In this example we search for a value of the share of Te replaced by I. At that value, the lattice parameter a of HgTe (zinc blende) should be 6.75 Å, give or take 0.01 Å. We use r2SCAN in the unnamed code for every run. Only the following settings can be chosen for a run: 0, 6.25, 12.5 and 25 %.

First we try 12.5 %. We obtain 6.66 Å.

The value falls short of the target. To learn which way to go, we need another point. At 6.25 % we obtain 6.62 Å.

A linear estimate from the last two runs points to about 26.6 %. We cannot use that exact value. The closest setting is 25 %, and it gives 6.75 Å.

This value lies within the tolerance. The search ends after three runs.

For reference, the following table collects all the runs in the order we made them.

```
share replaced (%)  a (Å)
12.5                 6.66
6.25                 6.62
25                   6.75
```